## Screening crystals that contain silicon for a given refractive index

Which of the 12 crystals that contain silicon has a refractive index within 0.1 of 3.2? I calculated the candidates in turn with r2SCAN, using the unnamed plane-wave code.

From earlier calculations, the band gap is already available for all candidates:

```
candidate      structure  band gap (eV)
SiO2              rutile            6.5
In2SiF6            Fm-3m            4.1
Cs2SiF6            Fm-3m            8.1
Mg4SiGeSn2N8          P1            2.6
Ge2SiN4           P2_1/m            3.5
HfSi3O8             C222            5.4
ZrSi3Ge2O12           P1            5.1
MgCdSi2P4            I-4            1.7
Si7GeC8               Pm            2.4
ZrSi5N8             R-3m            2.2
ZnSiAsP       I2_12_12_1            1.4
Si3Ge2SnN8            Pm            3.0
```

The choice of the next candidate is guided by earlier results for crystals that contain silicon, in which a larger band gap mostly coincided with a lower refractive index.

Starting with HfSi3O8, the result is 1.8. Since the result is below the target, I chose a crystal with a smaller band gap, namely ZnSiAsP (1.4 eV), which gave 3.2. This is the crystal in question, and the search ends after two runs.